At what biaxial strain in the (10-10) plane does the band gap of ZnGeN2 (R-3m) reach 0.60 eV, to within 0.01 eV? We answer this with calculations using PBEsol in VASP. We can carry out runs at 0, +0.5, +1 and +1.5 % and at no other settings.

Our first calculation is made at 0 %. It gives 0.75 eV. Starting at an end of the range gave a value that was too high. That leaves a single direction to search in, and the next choice is +0.5 %. It yields 0.69 eV. The result has moved towards the target without reaching it, so we go further, to +1 %, and find 0.60 eV. The search is finished, since this value is close enough to 0.60 eV. It took three runs.